A crystal with a maximum zone-centre phonon frequency without LO shift of 246 cm⁻¹, within 8 cm⁻¹, was searched for among 11 crystals of the CsCl type. To this end, the maximum zone-centre phonon frequency without LO shift was computed with CP2K, using LDA, for one candidate at a time.

The mean atomic mass of each candidate, which is already known, is listed in the following table.

| candidate | mean atomic mass (u) |
|---|---|
| YZn | 77.1 |
| CoGe | 65.8 |
| CoSi | 43.5 |
| YHg | 144.7 |
| YTl | 146.6 |
| AlCo | 43.0 |
| LaHg | 169.8 |
| FeCo | 57.4 |
| GaCo | 64.3 |
| AlNi | 42.8 |
| LaZn | 102.1 |

Earlier results for crystals of the CsCl type show that those with a higher mean atomic mass mostly have a lower maximum zone-centre phonon frequency without LO shift. This trend was used to guide the choice of candidates. The first candidate was LaZn, for which a maximum zone-centre phonon frequency without LO shift of 119 cm⁻¹ was obtained. As the value was too low, AlCo was taken next because of its lower mean atomic mass of 43.0 u. A value of 347 cm⁻¹ was obtained. Fitting a straight line to the last two results pointed to a mean atomic mass of about 69.2 u. Next was CoGe, with 65.8 u, the nearest available. Result: 178 cm⁻¹. A straight line through the last two results put the target at a mean atomic mass of about 56.6 u. Of the candidates left, FeCo came nearest, at 57.4 u, and gave 264 cm⁻¹. According to a linear estimate, the target corresponded to a mean atomic mass of about 59.2 u. The next candidate was GaCo (64.3 u), which gave 249 cm⁻¹. This crystal matches the target of 246 cm⁻¹ within the tolerance and was accordingly taken as the result of the search.